The goal is a volume per atom of 22.582 Å³, within 0.050 Å³, for TaGaAs2Br2 (Pm). The setting to adjust is the pressure, and each run uses PBE+D3(BJ) in VASP. Runs can only be set up at the following settings: 0, 0.5, 1 and 1.5 GPa.

The search begins at 0 GPa, which gives 22.918 Å³. So far the result is too high, and it is known that pressure lowers the volume per atom. The search therefore continues with 1 GPa and obtains 22.276 Å³. Taking a straight line through the last two points, the target falls at about 0.52 GPa. Running at the nearest setting, 0.5 GPa, gives 22.578 Å³. That is close enough to 22.582 Å³ to lie within the tolerance, so the search stops after three runs.